Among 11 crystals that contain platinum, we looked for a volume per atom of 13.5 Å³ to within 0.3 Å³, calculating one candidate at a time with r2SCAN in VASP 6.6.1.

The table below gives the known mean atomic mass of each candidate.

```
candidate           mean atomic mass (u)
PtGeTeS (R3m)                      106.8
PtIrSiGe (Pm)                      122.0
Ti4Ni4PtSi2Ge (Pm)                  62.5
ScPt3B (Pm-3m)                     128.2
PtIrSi2 (Pm)                       110.9
NiPt3Si2Ge2 (Pm)                   105.7
PtS (P4_2/m)                       113.6
CoNiPt2Si4 (Pm)                     77.5
Al2Ni2CuPt (P-4m2)                  71.7
Pt3SiGe (Cmcm)                     137.2
Pt2Sb2PCl (P2_1)                   116.7
```

For crystals that contain platinum, earlier results indicated that the volume per atom is mostly larger where the mean atomic mass is higher. The choice was guided by this.

The search began with PtS. Its volume per atom was 17.2 Å³. The value was above the target. We moved to a lower mean atomic mass and took CoNiPt2Si4 (77.5 u), which gave 13.3 Å³. This was the crystal we were looking for, so the search ended after two runs.